The aim is to find the strain along [11-20] under uniaxial stress at which Sb2TeSe2 (R-3m) has a transverse strain of 0.6 %, to within 0.1 %. Calculations use LDA in CP2K 2026.2. Only the settings -2, -1, +1 and +2 % can be computed, and the search is restricted to them.

Starting from +1 %, the calculation returns −0.3 %. Setting −2 % is tried next and gives 0.7 %. The choice follows from the last result being too low, since a crystal that is stretched in one direction usually shrinks across it.

That meets the target of 0.6 % within the tolerance. The search ends after two runs. Between the calculated points, 0.6 % itself would fall at roughly −1.70 %.